Thickness of a film with (100) faces that gives K2S3 (Cmc2_1) the wanted band gap

At which thickness of a film with (100) faces does the band gap of K2S3 (Cmc2_1) come to 1.904 eV? The answer is found by calculations with revPBE in PySCF. A deviation of up to 0.030 eV is accepted. The crystal structures were relaxed beforehand with PBEsol. Calculations are restricted to the settings 3.6, 7.1, 10.7 and 14.3 Å.

Run one uses 7.1 Å. It yields 1.725 eV. The first value falls short of the target. To find the direction, a second run is made at 14.3 Å. Its result is 1.375 eV. The direction was wrong. A run at 3.6 Å, on the opposite side, follows. The result is 1.912 eV. The target of 1.904 eV is reached within the tolerance. The search stops after three runs.